### Crystals that contain oxygen: search for a given band gap

To find which of 11 crystals that contain oxygen reaches a band gap of 3.869 eV within 0.200 eV, we ran BEEF-vdW calculations in VASP, one candidate at a time. The formation energy of each candidate was already known from earlier calculations and is listed below.

| candidate | formation energy (eV/atom) |
|---|---|
| ZrHf3O8 (P1) | -3.5662 |
| Zr3HfO8 (P1) | -3.5143 |
| BaBiAsO6 (P312) | -1.5922 |
| HfTiO (P2/c) | -1.7267 |
| K2TaNbO6 (Fm-3m) | -2.6412 |
| Ca2NbO4 (I4/mmm) | -2.8387 |
| Sc2TaN3O (Immm) | -1.4730 |
| K2TaNbO6 (Cm) | -2.6531 |
| ScTaSn2O6 (Fm-3m) | -2.3190 |
| Al2O3 (Cmcm) | -2.7904 |
| ScAuO2 (R-3m) | -2.2846 |

Earlier results had shown that, for crystals that contain oxygen, the formation energy and band gap mostly move in opposite directions, a higher formation energy going with a smaller band gap. This informed the choice.

The search began with K2TaNbO6 (Fm-3m). Its band gap was 1.826 eV.

The result fell short of the target, so we went to ZrHf3O8, whose formation energy of -3.5662 eV/atom is lower. It gave 3.952 eV.

It was within the tolerance, so this crystal was the one sought and the search stopped.